For ZrHf2Se6 (P-31m), the goal is a volume per atom of 24.102 Å³ within 0.100 Å³, and the pressure that gives it is sought through PET-MAD-S 1.6+D3(BJ) calculations in UPET. Runs are possible at 0, 1.5, 3 and 6 GPa only, so the answer has to be one of these settings.

The search begins at 0 GPa, with a result of 25.199 Å³. It is known that pressure lowers the volume per atom. With the current value too high, this points to 3 GPa, and the result there is 23.336 Å³.

Linear estimation from the last two runs gives about 1.8 GPa. At 1.5 GPa, the closest setting available, the result is 24.111 Å³. That result lies close enough to 24.102 Å³, so no further run is needed.